Our task is to find, among 16 chlorine-doped crystals, a crystal with a change in volume per atom of 3.574 %, within 0.200 %. Each candidate gets its own SevenNet-l3i5 calculation in SevenNet 0.13.0.

From earlier calculations we already have the distance to the site's neighbours of each candidate, and we put them in a table.

```
candidate  crystal structure                      defect  mean distance to neighbours (Å)
ZnCuO2                  P3m1  Cl-doped, cell of 36 atoms                            2.432
TaC                rock salt  Cl-doped, cell of 32 atoms                            2.448
CaF2                fluorite  Cl-doped, cell of 48 atoms                            2.643
La5Sn3O               I4/mcm  Cl-doped, cell of 36 atoms                            2.735
CdO                rock salt  Cl-doped, cell of 32 atoms                            2.602
PtBiTe                 P2_13  Cl-doped, cell of 24 atoms                            2.864
NaF                rock salt  Cl-doped, cell of 32 atoms                            2.579
ZnGaTlO4                 R3m  Cl-doped, cell of 28 atoms                            2.307
Si2N2O                Cmc2_1  Cl-doped, cell of 30 atoms                            2.154
CoNiO2                  R-3m  Cl-doped, cell of 28 atoms                            2.401
SiSn3O8                 Cmmm  Cl-doped, cell of 24 atoms                            2.416
NbRuO4                  Cmmm  Cl-doped, cell of 24 atoms                            2.422
Zn3CdTeS3               P3m1  Cl-doped, cell of 32 atoms                            2.766
CdHgTeSe                 R3m  Cl-doped, cell of 28 atoms                            3.057
Na2MgC2O6                R-3  Cl-doped, cell of 44 atoms                            1.856
GeNi2O4               spinel  Cl-doped, cell of 56 atoms                            2.259
```

Among chlorine-doped crystals, a larger distance to the site's neighbours mostly goes with a smaller change in volume per atom, judging by earlier results. That guides our choice here.

We start with Cl-doped Zn3CdTeS3, and its change in volume per atom comes out at -0.468 %.

That is too low, so we pick a crystal with a smaller distance to the site's neighbours: Cl-doped ZnGaTlO4, at 2.307 Å, which gives 4.013 %.

Fitting a straight line to the last two results, we land at a distance to the site's neighbours of roughly 2.352 Å. Among those left, Cl-doped CoNiO2 is closest with 2.401 Å, and it gives 4.258 %.

For Cl-doped CoNiO2, the value drifts away from the target, which tells us distance to the site's neighbours is not the only thing that counts. We carry on with the search. Since we're above the target, we try Cl-doped TaC, with its larger distance to the site's neighbours of 2.448 Å. It gives 2.014 %.

The result is below the target, so we go for a smaller distance to the site's neighbours. With Cl-doped SiSn3O8, at 2.416 Å, we get 9.347 %.

Since we're above the target, we try Cl-doped ZnCuO2, with its larger distance to the site's neighbours of 2.432 Å. It gives 3.535 %.

So this is the crystal we are looking for, and we stop after six runs.